For TaSe2 (CdI2 type), the biaxial strain in the (0001) plane giving a density of states near the Fermi level of 0.523 states/eV per atom within 0.007 states/eV per atom is sought by calculation (optB88-vdW, SIESTA). Available settings for the runs: -2, -1, 0, +1 and +2 %. No other values can be run.

The first calculation, at 0 %, yields 0.591 states/eV per atom.

Result too high, direction unknown from one point. Run at +2 % gives 0.665 states/eV per atom.

A straight line through the last two runs reaches the target at about -1.8 %. Nearest available setting -2 %: 0.527 states/eV per atom.

That meets the target 0.523 states/eV per atom within tolerance. Search stopped after three runs.